# Biaxial strain in the (0001) plane required for a target mean nearest-neighbour distance in Mg6TeSeS4 (P3)

Calculations with PBEsol in VASP were used to find the biaxial strain in the (0001) plane at which the mean nearest-neighbour distance of Mg6TeSeS4 (P3) came to 2.470 Å, to within 0.001 Å. Runs were available for -3.6, -2.4, -1.2 and 0 %, and only for these.

The search began at 0 %, which gave 2.478 Å. -2.4 % was run next and gave 2.461 Å. It lay on the side indicated by physics, since stretching a crystal usually moves its atoms apart and the value so far had been too high. Taking a straight line through the previous two runs, the target lay at about -1.1 %. -1.2 % was the nearest setting available and gave 2.469 Å. This lay close enough to 2.470 Å, and the search was ended after three runs.